For SiS2 (CdI2 type), the share of S replaced by Se is sought at which a density of 2.77 g/cm³ is obtained, with a tolerance of 0.10 g/cm³. All runs were carried out with HSE06+D3 in VASP. Runs can be carried out at 0, 25, 50, 87.5 and 100 % and at no other settings.

A first run at 100 % gives 4.77 g/cm³.

Since the value at the extreme setting used first was too high, the search was continued on the only remaining side, with 50 %. A value of 3.85 g/cm³ was obtained.

The change moved the result towards the target without reaching it, so the setting is advanced further to 25 %. This gives 3.34 g/cm³.

Although the last step was in the correct direction, it was too small. A run at 0 %, further along, yields 2.79 g/cm³.

Since the deviation from 2.77 g/cm³ is within the tolerance, this setting was accepted and the search was terminated after four runs.

In the following table, every run described above is reported in the order of execution.

```
share replaced (%),density (g/cm³)
100,4.77
50,3.85
25,3.34
0,2.79
```